Calculations with LDA in Elk 10.4.9 are used to locate the pressure at which CsCl (CsCl type) has a minimum direct gap of 4.74 eV, within 0.01 eV. The geometries had been optimized with PBEsol prior to the calculations reported here. Calculations are available only at 0, 1.5, 3, 4.5 and 6 GPa.

A first calculation at 0 GPa yields 5.02 eV.
A value that is too high at the extreme setting of the range leaves only one direction open. The search continued with 3 GPa and obtained 4.91 eV.
From a linear estimate through the last two points, the target lies at about 7.6 GPa. The next run therefore uses 6 GPa and gives 4.74 eV.
With this result inside the tolerance, the search is complete.